### Band gap as the selection criterion among crystals that contain cadmium

This search looked for a band gap of 0.51 eV, within 0.08 eV, among 15 crystals that contain cadmium. The band gap was computed candidate by candidate with LDA in SIESTA. Values of formation energy for all candidates were available from earlier calculations and are tabulated below.

```
candidate     structure  formation energy (eV/atom)
ZnCd2Hg2S5         Imm2                      -0.591
Cd2Sn2SeS3           Cm                      -0.576
Ti2Cd            I4/mmm                      -0.121
Cd5Se2S3            R3m                      -0.625
CdPbO3              R-3                      -1.338
Mg2CdHg2S5        I-4m2                      -0.862
CdZnS2              R3m                      -0.764
MnZnCdSe3          Imm2                      -0.354
Cd2HgF6            C2/c                      -2.283
Zn3CdSe4O12         P-1                      -1.296
ZnCd3Te3Se          R3m                      -0.319
Cd2Hg2TeSeS2       Amm2                      -0.375
CdZnS2            F-43m                      -0.767
Zn2Cd2TeSeS2       Amm2                      -0.551
MgCdTe2          Pmc2_1                      -0.552
```

Among crystals that contain cadmium, a higher formation energy had mostly gone with a smaller band gap in earlier results. The search used this as a guide, within crystals that contain cadmium only.

1. Candidate 1, Ti2Cd, gave a band gap of 0.00 eV.
2. Below target, so the search moved to a lower formation energy: Cd2Hg2TeSeS2 (-0.375 eV/atom) gave 0.00 eV.
3. The result lay below the target. The next candidate, ZnCd2Hg2S5, had a lower formation energy (-0.591 eV/atom) and gave 0.54 eV.

It matched 0.51 eV within the tolerance, which identified it as the crystal looked for. The search took three runs.